### The biaxial strain in the (001) plane that gives YSc3Al2N6 (C2) a chosen in-plane stress

At what biaxial strain in the (001) plane does the in-plane stress of YSc3Al2N6 (C2) come to 7.936 GPa, within a tolerance of 0.900 GPa? Calculations with MACE-MPA-0 in MACE 0.3.16 are used to find out. Calculations for this entry are available only at -2, -1, +1 and +2 %.

A first calculation at −1 % returns −4.875 GPa. The value so far is too low, and since more stretching needs more tensile stress, the next setting to try is +1 %, which gives 4.430 GPa. Taking a straight line through the previous two runs, the target falls at about +1.8 %, and the closest setting that can be used, +2 %, produces 8.404 GPa. This meets the target of 7.936 GPa within the tolerance, and the search is complete.